Finding a crystal with a set mean nearest-neighbour distance among crystals of two elements

Candidates: 15 crystals of two elements. Target mean nearest-neighbour distance: 2.08 Å, within 0.04 Å. Method: SG4 in VASP, one candidate at a time.

Each candidate's mean atomic mass is listed below. No calculation is needed for it.

```
candidate            mean atomic mass (u)
Rh2B (Pnnm)                         72.21
AgPt3 (Cu3Au type)                 173.28
AuSn (NiAs type)                   157.84
CdPt3 (Cu3Au type)                 174.41
HgTe (zinc blende)                 164.09
Mg2C (antifluorite)                 20.21
HgS (zinc blende)                  116.33
Al2Cu (I4_1/amd)                    39.17
Al5Rh (I4/mcm)                      39.64
GaAs (zinc blende)                  72.32
Si3N4 (P6_3/m)                      20.04
SiO2 (I-42d)                        20.03
HgSe (zinc blende)                 139.78
BaGe2 (CdI2 type)                   94.20
SnO2 (rutile)                       50.24
```

Earlier results cover crystals of two elements. In these, the mean nearest-neighbour distance is mostly larger where the mean atomic mass is higher. The search uses this as a guide.

1. First up: GaAs, with a calculated mean nearest-neighbour distance of 2.45 Å.
2. The value lies above the target. A candidate with a lower mean atomic mass is needed. SiO2, at 20.03 u, gives 1.62 Å.
3. Fitting a straight line to the last two points gives a mean atomic mass of about 49.01 u. SnO2, at 50.24 u, is the nearest match left. It yields 2.07 Å.

The result matches 2.08 Å. This crystal is the answer.